Picking a crystal with a given maximum zone-centre phonon frequency without LO shift from crystals of four elements

This search goes through 12 crystals of four elements to find one with a maximum zone-centre phonon frequency without LO shift of 314.38 cm⁻¹, within 20.00 cm⁻¹. The maximum zone-centre phonon frequency without LO shift is calculated for one candidate at a time, using PET-OMat-S in UPET 0.3.1. Here is the mean nearest-neighbour distance of each candidate, taken from earlier calculations.

| candidate | structure | mean nearest-neighbour distance (Å) |
|---|---|---|
| Sc2AlGaN4 | Pmmm | 2.1660 |
| MnFeNi3Pd3 | Amm2 | 2.5862 |
| ZnCuIN | R3m | 2.3051 |
| MgAu2SiS4 | Pmn2_1 | 2.2422 |
| Hg2Sn2TeSe3 | Pmmm | 2.9450 |
| Li2FeCoO4 | C2/m | 1.9881 |
| Al2GaNi2Pt | Cmmm | 2.5214 |
| MnGaCu2Te4 | I-4 | 2.6051 |
| CoNi2Si3Ge3 | I-4m2 | 2.3933 |
| BaSrZnAs2 | P3m1 | 2.9157 |
| Co2PdIrGe4 | Pm | 2.4212 |
| Ti2FeNiO6 | R3 | 1.9220 |

For crystals of four elements, earlier results suggest that the mean nearest-neighbour distance and the maximum zone-centre phonon frequency without LO shift tend to move in opposite directions: a larger mean nearest-neighbour distance mostly means a lower maximum zone-centre phonon frequency without LO shift. That guides which candidate to try.

1. First up is MnGaCu2Te4, with a maximum zone-centre phonon frequency without LO shift of 202.19 cm⁻¹.
2. To bring the value up, we choose a crystal with a smaller mean nearest-neighbour distance, namely Co2PdIrGe4 (2.4212 Å). The result is 274.14 cm⁻¹.
3. A straight line through the last two results puts the target at a mean nearest-neighbour distance of about 2.3183 Å. Of the candidates left, ZnCuIN comes nearest (2.3051 Å), and it gives 320.50 cm⁻¹.

So this crystal matches within the tolerance, and the search stops here.